Selecting from sheets that contain antimony by in-plane Young's modulus

Our target is an in-plane Young's modulus of 57.8 N/m, with a tolerance of 1.0 N/m. The candidates are 13 sheets that contain antimony. We compute their in-plane Young's moduli one by one with PBE in the unnamed plane-wave code. The table lists the mean nearest-neighbour distance of each candidate. These values come from earlier calculations.

```
candidate   mean nearest-neighbour distance (Å)
Sb2Te3                                    3.053
ScGeSbTe4                                 2.908
SnBiSbSe4                                 2.914
SnSb2Te4                                  3.087
InSbTe2Se                                 2.882
Bi2Sb2Te5S                                2.951
FeSbSe4                                   2.502
Sb4Te3Se2S                                2.902
YGeSbTe4                                  2.974
GeBiSbTe4                                 3.010
In2Sb2Te5S                                2.839
InGeSbTe4                                 2.954
BiSbTe2Se                                 2.994
```

Earlier results for sheets that contain antimony show a trend. Those with a larger mean nearest-neighbour distance mostly have a higher in-plane Young's modulus. We use this to guide the choice. The first candidate is In2Sb2Te5S. Its in-plane Young's modulus comes out as 47.3 N/m. The result falls short of the target. The next candidate should have a larger mean nearest-neighbour distance. We take InGeSbTe4, whose mean nearest-neighbour distance is 2.954 Å, and obtain 57.0 N/m. The result agrees with the target 57.8 N/m within the tolerance. The search ends with this crystal after two runs.